The search covers 11 crystals that contain gallium and looks for a formation energy of -0.301 eV/atom, allowing 0.070 eV/atom. Candidates are calculated singly with PBEsol, using the unnamed plane-wave code.

Earlier calculations already provide the mean nearest-neighbour distance for every candidate, and these values are collected in the following table.

```
candidate           mean nearest-neighbour distance (Å)
Ga4InP5 (R3m)                                     2.368
Ga7In (I4/mmm)                                    2.880
Ba2NbGaO6 (P4/mmm)                                2.134
Ga3BP2N2 (Pm)                                     1.953
GaIn6As7 (R3)                                     2.570
Ga2In5Sb7 (R3m)                                   2.748
GaIn5P6 (P3m1)                                    2.495
GaHO2 (Pnma)                                      1.388
Ga3BSb2N2 (Pm)                                    2.034
GaP (WC type)                                     2.576
Ga2In2Sb3As (R3m)                                 2.653
```

Among crystals that contain gallium, earlier results show that those with a larger mean nearest-neighbour distance mostly have a higher formation energy. This guides the choice of the next candidate. Beginning with Ga2In5Sb7, the workflow obtains a formation energy of -0.066 eV/atom. This is too high, so the next candidate should have a smaller mean nearest-neighbour distance. The choice is Ga2In2Sb3As, whose mean nearest-neighbour distance is 2.653 Å, and it gives -0.076 eV/atom. Since the result lies above the target, a crystal with a smaller mean nearest-neighbour distance is taken next: GaIn6As7, at 2.570 Å, which gives -0.208 eV/atom. With the last result too high, GaIn5P6 is chosen next for its smaller mean nearest-neighbour distance of 2.495 Å. Its calculation gives -0.215 eV/atom. This is too high, so the next candidate should have a smaller mean nearest-neighbour distance. The choice is Ga4InP5, whose mean nearest-neighbour distance is 2.368 Å, and it gives -0.347 eV/atom. Since the result lies within the tolerance around the target of -0.301 eV/atom, this crystal is the one sought, and the search is complete.